The aim is to find the strain along [0001] under uniaxial stress at which the density of Y3Pd4 (R-3) reaches 7.907 g/cm³, to within 0.005 g/cm³. Calculations with PET-MAD-S 1.6 in UPET 0.3.1 are used for this. No settings other than 0, +1.5, +3 and +4.5 % are available for calculation.

Starting at 0 % gives 7.938 g/cm³. +3 % is chosen next because the value is too high and stretching a crystal usually lowers its density. It gives 7.876 g/cm³. A straight line through the last two runs reaches the target at about +1.5 %. The nearest available setting is +1.5 %, which gives 7.907 g/cm³. This meets the target: 7.907 g/cm³ at +1.5 %, after three runs.